We look for a crystal among 9 crystals that contain carbon with a density of 1.073 g/cm³. A result within 0.200 g/cm³ counts. Each candidate is calculated on its own with PBE in the unnamed code.

For each candidate, the mean atomic mass is known in advance. The values are listed here.

```
candidate         structure  mean atomic mass (u)
OsC2               P6_3/mmc                 71.42
NaBe6C3                Cmmm                 11.31
SiC                  I4/mmm                 20.05
AlC                  I4/mmm                 19.50
PdC                    Cmcm                 59.22
TaMo2C3               P-3m1                 68.15
CrSbC3     cubic perovskite                 41.96
Al3C                 I4/mmm                 23.24
BePtC3     cubic perovskite                 48.03
```

Among crystals that contain carbon, a higher mean atomic mass mostly goes with a higher density. This is known from earlier results. It guided my choice. For PdC, the first candidate, we get 8.529 g/cm³. That value is too high. We move to a lower mean atomic mass and take NaBe6C3, whose mean atomic mass is 11.31 u. The result is 1.177 g/cm³. This is within the tolerance. So this crystal is the one, found after two runs.